The target is a band gap of 4.9 eV, within 0.2 eV, among 9 crystals that contain fluorine. Each candidate's band gap is calculated in turn with PBEsol in VASP 6.6.1.

Earlier calculations already give the formation energy of every candidate. They are listed below.

```
candidate	structure	formation energy (eV/atom)
NbSe2F	Amm2	-1.0951
In2PF	P4/nmm	-0.7699
InF3	Fm-3m	-2.0105
PbF2	P2_12_12_1	-2.3047
K2AgF3	P-3m1	-2.0882
La2CF	R-3m	-1.5012
NaAgF2	R-3m	-1.7895
Na4TiSiF12	R-3m	-3.0797
BaMnAsF	P4/nmm	-1.8783
```

In earlier results for crystals that contain fluorine, the band gap was mostly smaller where the formation energy was higher. I took this as the guide for the search. For PbF2, the first candidate, the result is 4.1 eV. Since the value is too low, the next choice is Na4TiSiF12, whose formation energy is lower at -3.0797 eV/atom. The result is 5.0 eV. This is the crystal in question. The search is finished after two runs.